The biaxial strain in the (001) plane that gives CdHg3Se4 (P-43m) a chosen volume per atom

The task is to find the biaxial strain in the (001) plane that brings the volume per atom of CdHg3Se4 (P-43m) to 27.85 Å³, within 0.01 Å³. Each run uses LDA in CP2K. Only the settings -1.5, -1, -0.5 and 0 % are available for this search.

A first run at 0 % returns 27.99 Å³.

The current value is too high. It is known that stretching a crystal usually gives it more volume. This points the search to -0.5 %, and the run there gives 27.93 Å³.

A straight line through the two latest results meets the target near -1.17 %. The closest available setting is -1 %, which gives 27.85 Å³.

This lies within the tolerance, so the search stops here.